To find which of 11 crystals that contain hafnium has a bulk modulus within 9.00 GPa of 102.86 GPa, I calculated the candidates in turn with PET-OMat-S, using UPET 0.3.1. The table below lists the formation energy of each candidate, which I took from earlier calculations.

| candidate | formation energy (eV/atom) |
|---|---|
| HfGe2Sn (P-4m2) | 0.2701 |
| Hf7V (P-6m2) | 0.0976 |
| Zr2Hf2NbN5 (R-3m) | −1.6574 |
| Hf3Nb3B4 (Amm2) | −0.5480 |
| ZrHf2WN4 (Cmmm) | −1.3418 |
| Zr3HfN4 (R-3m) | −1.8195 |
| Hf3Nb3C2N4 (Cm) | −1.2308 |
| Hf3VWC5 (R3m) | −0.6575 |
| ZrHfTaN3 (P2_1/m) | −1.5331 |
| Zr3Hf (Pmmm) | 0.0437 |
| Li2HfNiS4 (P2/m) | −1.1428 |

From what we already know about crystals that contain hafnium, a lower bulk modulus usually comes with a higher formation energy. That guided the next pick.

1. The first crystal I calculated was Zr3HfN4, which gave 239.72 GPa.
2. That was too high. I tried Hf3Nb3B4 next, with a formation energy of −0.5480 eV/atom, which is higher, and found 193.71 GPa.
3. Too high. Next I took Hf7V, whose formation energy is higher (0.0976 eV/atom), and got 106.07 GPa.

So this one fits, and I did not need to look further.